### Selecting from crystals that contain indium by band gap

This workflow searches 13 crystals that contain indium for one whose band gap equals 0.703 eV to within 0.050 eV, calculating candidates one after another with WC in SIESTA 5.4.2. The structures used here were relaxed beforehand with PBE, a separate method from the one used for the properties. The mean atomic mass of every candidate is already known and is listed in the table below.

\begin{tabular}{lrr}
\hline
candidate & structure & mean atomic mass (u) \\
\hline
Mg2InAgSe4 & Cm & 73.4 \\
ScIn3O6 & R3 & 48.5 \\
In6AsP5 & Cm & 76.6 \\
InCu3O2 & P2 & 56.2 \\
In2SbP & P3m1 & 95.6 \\
Sr2In2O5 & Ima2 & 53.9 \\
In2SeS & Pmn2\_1 & 85.2 \\
GaIn3Sb3As & Pmm2 & 106.8 \\
AlInCdO4 & R3m & 45.5 \\
In6Bi5Sb & Pmm2 & 154.6 \\
GaIn4Bi5 & I-4m2 & 157.4 \\
Sc4InN5 & C2/m & 36.5 \\
AlGaIn2N4 & Pm & 47.8 \\
\hline
\end{tabular}

Among crystals that contain indium, earlier results show that those with a higher mean atomic mass mostly have a smaller band gap. This guides the choice of the next candidate.

1. Starting the search, GaIn4Bi5 is calculated first and gives 0.000 eV.
2. With the last result too low, GaIn3Sb3As is chosen next for its lower mean atomic mass of 106.8 u. Its calculation gives 0.000 eV.
3. The result falls short of the target, so the search moves to InCu3O2, whose mean atomic mass of 56.2 u is lower. It gives 0.000 eV.
4. This is too low, so the next candidate should have a lower mean atomic mass. The choice is Sc4InN5, whose mean atomic mass is 36.5 u, and it gives 0.681 eV.

Since the result lies within the tolerance around the target of 0.703 eV, this crystal is the one sought, and the search is complete.